Crystals that contain zirconium: screening for a target formation energy

Our aim is a crystal with a formation energy of −0.4480 eV/atom, within 0.0900 eV/atom, among 9 crystals that contain zirconium. We calculate candidates one after the other with r2SCAN in VASP 6.6.1. The following table collects the mean nearest-neighbour distance of the candidates from earlier calculations.

| candidate | mean nearest-neighbour distance (Å) |
|---|---|
| ZrGeO4 (Cmmm) | 1.941 |
| SrZrO3 (R-3c) | 2.184 |
| Zr2TiMoSi4 (Pm) | 2.526 |
| ZrTiSi (R3m) | 2.526 |
| Zr8Mo4CN3 (P-3m1) | 2.449 |
| ZrWS4 (Pc) | 2.433 |
| Zr7HfC8 (C2/m) | 2.345 |
| Zr2CN (C2/m) | 2.309 |
| ZrTiV2Si8 (C222) | 2.511 |

Among crystals that contain zirconium, a larger mean nearest-neighbour distance mostly goes with a higher formation energy, according to earlier results. The search uses this to pick candidates.

First we calculate ZrWS4 and obtain −0.9744 eV/atom.

The result is too low, so we move to a crystal with a larger mean nearest-neighbour distance: ZrTiSi, with 2.526 Å. It gives −0.2859 eV/atom.

By linear estimate from the last two results, the target lies near a mean nearest-neighbour distance of 2.504 Å. The closest remaining candidate, ZrTiV2Si8 at 2.511 Å, gives −0.4237 eV/atom.

This crystal is the one the search looks for, so it ends here.